For Al5GaAs6 (Pmm2), the share of As replaced by Se is sought at which its lattice parameter a comes to 4.0169 Å, within 0.0010 Å, by means of PET-MAD-S 1.6 calculations performed with UPET. Calculations are available only at 0, 4.17, 8.33 and 16.67 %, so the answer can be given only in terms of these settings.

Starting at 16.67 %, the first run returns 4.0433 Å. The opening run used a setting at the limit of the range, and its value turned out to be too high. This left only one side of the range open, so the search moved on to 8.33 %, where the value was 4.0244 Å. A linear estimate based on the last two runs puts the target near 5.0 %. Since the closest setting available is 4.17 %, the run is made there, with a result of 4.0200 Å. A linear estimate from the two latest runs gives about 1.2 % for the target, and the nearest available setting, 0 %, produces 4.0169 Å. Since this agrees with the target of 4.0169 Å within the tolerance, no further runs are needed.